The question is which pressure brings the minimum direct gap of H4SeCN2 (P2_12_12) to 3.937 eV within 0.030 eV. I calculate this with HSE06+D3 in VASP. My calculations cover 0, 1, 2 and 3 GPa and nothing else.

Starting at 0 GPa, I get 4.383 eV.

At the extreme setting used first, the computed value is too high. The remaining settings lie on a single side, and 2 GPa is taken next. It gives 3.947 eV.

That is close enough to 3.937 eV: 2 GPa gives 3.947 eV. I needed two runs.